At which pressure does the maximum zone-centre phonon frequency without LO shift of ZrSe2 (CdI2 type) reach 257.96 cm⁻¹, within 0.50 cm⁻¹? LDA calculations in SIESTA 5.4.2 answer this. Calculations are available only at the following settings: 0, 0.5, 1 and 2 GPa.

The run at 0 GPa comes first and gives 254.95 cm⁻¹. A value that is too low at an extreme setting leaves one direction open. The search moves to 1 GPa, which gives 260.80 cm⁻¹. Drawing a straight line through the last two results puts the target near 0.51 GPa. At 0.5 GPa, the nearest setting, the value is 258.18 cm⁻¹. The value falls inside the tolerance around the target, 257.96 cm⁻¹, and the search ends.